**A screen of crystals that contain chlorine for a chosen electronic permittivity**

To find a crystal among 13 crystals that contain chlorine with an electronic permittivity of 3.23 to within 0.10, sequential PBEsol calculations were carried out in the unnamed code. The following table lists the candidates together with their band gap, taken from earlier calculations.

| candidate | structure | band gap (eV) |
|---|---|---|
| NaAgCl2 | P4/mmm | 1.15 |
| Ba2ClF3 | R3m | 5.94 |
| K4IBr2Cl | I4/mmm | 3.82 |
| Ca4Cl5F3 | Pm | 4.76 |
| MgCl2 | rutile | 4.55 |
| Sr2ClF3 | R3m | 5.90 |
| Pb5Br8Cl2 | P4/n | 2.48 |
| LiAgCl2 | Pmmn | 2.04 |
| Na3LiAgBr2Cl3 | Imm2 | 2.67 |
| Na3ClF2 | C2/c | 4.91 |
| YClO | P4/nmm | 4.86 |
| Cd3Br3ClF2 | Fmm2 | 1.93 |
| Cs2AgSbCl6 | Fm-3m | 1.13 |

Candidates were chosen according to earlier findings for crystals that contain chlorine, in which a larger band gap mostly accompanied a lower electronic permittivity.

We began with Na3ClF2, which gave 2.16.

The value lay below the target, and the search moved to a smaller band gap. The candidate K4IBr2Cl, with a band gap of 3.82 eV, gave 3.00.

As the result was too low, Na3LiAgBr2Cl3 followed, with a smaller band gap of 2.67 eV. It gave 3.28.

The result met the target of 3.23 within the tolerance, and this crystal was taken as the one sought.